**The band gap of crystals of four elements: a search for a wanted value**

Here we search 13 crystals of four elements for a band gap of 1.2 eV, allowing 0.2 eV. The calculations use r2SCAN in GPAW and treat one candidate at a time. All structures had first been relaxed with LDA, and the calculations were then done on those structures. The table below lists the mean atomic mass of each candidate, which is already known.

```
candidate,structure,mean atomic mass (u)
YSc2InN4,Pmm2,43.71
SrCaSn2O6,Imm2,46.11
SrHfGa10Fe2,Pmmm,76.79
TaWMoP3,Amm2,92.28
TiAlWC,P-6m2,67.67
Sc2GeTe2Se2,Imm2,82.24
Li2TaNbO6,R3,38.37
ZrSnPb2O6,R3m,72.03
CsKH2F4,I422,31.25
Ga5InBi3As3,P3m1,109.60
ScAl2InN4,P3m1,33.72
LuCoTeSe,P3m1,110.12
NaAg2PS4,I-42m,49.74
```

For crystals of four elements, earlier results suggest a simple trend: the mean atomic mass and the band gap tend to move in opposite directions, so a higher mean atomic mass mostly means a smaller band gap. We let this trend guide the search. We begin with Ga5InBi3As3, which gives 0.0 eV. The result is below the target. We therefore choose a candidate with a lower mean atomic mass, namely Sc2GeTe2Se2 at 82.24 u, and obtain 0.5 eV. A linear estimate gives a mean atomic mass of about 43.94 u. Among the remaining candidates, YSc2InN4 comes closest at 43.71 u. It gives 1.2 eV. That matches the target of 1.2 eV, so this is the crystal we wanted, and the search is complete after three runs.